At which share of Cu replaced by Ag does CdCu2GeTe4 (Fmm2) reach a lattice parameter a of 8.94 Å, within 0.01 Å? We settle this with r2SCAN calculations done in GPAW 26.7.0. The setup allows runs at 0, 25, 50, 75 and 100 % only, and nothing in between.

The first run, at 50 %, gives 8.91 Å. This is too low. A single run says nothing about which way the value moves, so we tried 75 % as well and got 8.94 Å. This lies close enough to the target value of 8.94 Å, so no further runs are needed.